### Tuning the volume per atom of TiNi (P4/nmm) by varying the biaxial strain in the (001) plane

We look for the biaxial strain in the (001) plane that brings the volume per atom of TiNi (P4/nmm) to 13.665 Å³, with a tolerance of 0.020 Å³, using optB86b-vdW calculations in VASP. The runs are restricted to 0, +1, +2 and +3 %, and no other settings can be used.

The first run, at 0 %, gives 13.379 Å³.

The current value is too low, and stretching a crystal usually gives it more volume. This points towards +1 %, where the result is 13.517 Å³.

A linear estimate from the last two runs puts the target at about +2.1 %. The nearest setting we can use is +2 %, giving 13.667 Å³.

This is within the tolerance, so the search stops here.